Which of the crystals of space group Pm that contain oxygen meets the Young's modulus requirement

We search 15 crystals of space group Pm that contain oxygen for a Young's modulus of 293.5 GPa within 9.0 GPa, running MACE-MPA-0 in MACE 0.3.16 on one candidate after another. For each candidate, the volume per atom is known from earlier calculations and appears in the following table.

| candidate | volume per atom (Å³) |
|---|---|
| MgZnCu2O4 | 12.01 |
| HfTiSiGeO8 | 10.22 |
| CdSiH2O4 | 8.62 |
| TaNb2SbO10 | 14.45 |
| Si2SnPbO8 | 10.72 |
| MgSc2Al2CdO8 | 11.61 |
| LaGd3O6 | 15.01 |
| La2LuAlO6 | 16.95 |
| ZrHfSiGeO8 | 11.37 |
| Mg2Al2GaInO8 | 10.99 |
| MnZn2CdO4 | 13.91 |
| MgZnBi4O12 | 14.07 |
| Lu4S3O3 | 18.44 |
| HfSi2GeO8 | 9.51 |
| Mg3Hg5O8 | 15.81 |

The choice draws on earlier results for crystals of space group Pm that contain oxygen: where the volume per atom is larger, the Young's modulus is mostly lower.

The first candidate is Si2SnPbO8, with a Young's modulus of 252.0 GPa. Too low. The next choice is HfSi2GeO8, with a smaller volume per atom of 9.51 Å³, and it returns 365.0 GPa. The straight line through the two latest results hits the target near a volume per atom of 10.28 Å³. HfTiSiGeO8, at 10.22 Å³, is the nearest remaining choice and returns 296.6 GPa. This crystal meets the target of 293.5 GPa, so the search ends after three runs.